Task: find which of 13 crystals of space group Pm has a bulk modulus of 246.9 GPa, within 6.0 GPa. The bulk modulus is calculated for one candidate at a time, with PET-OMAD-S in UPET.

Earlier calculations give the formation energy of each candidate:

| candidate | formation energy (eV/atom) |
|---|---|
| Ge6Te2Se3S | -0.1887 |
| Ga3InSb2As2 | -0.1734 |
| HfTiSi4N8 | -1.2309 |
| MgZnCd2Te4 | -0.4839 |
| ZrHf3Ti2N6 | -1.9308 |
| ScRh6Te2C2 | -0.1430 |
| HfSiGeN4 | -0.9372 |
| AlCu2Ag | -0.0347 |
| ScVSiGe | -0.5820 |
| Cu2AgAuPd2Sn2 | -0.2004 |
| Mo4SiGe7 | -0.2932 |
| Hf2TiIrSi4 | -0.6720 |
| Zr4HfTi2NbSi8 | -0.9164 |

The choice follows a trend seen in earlier results. For crystals of space group Pm, those with a higher formation energy mostly have a lower bulk modulus.

1. The first run is on Hf2TiIrSi4. It gives 152.7 GPa.
2. The result is below target. We move to a lower formation energy and pick HfTiSi4N8 (-1.2309 eV/atom). Result: 170.2 GPa.
3. Too low, so we look for a lower formation energy. ZrHf3Ti2N6 has -1.9308 eV/atom. It gives 245.0 GPa.

This crystal fits the target 246.9 GPa. The search ends here, after three runs.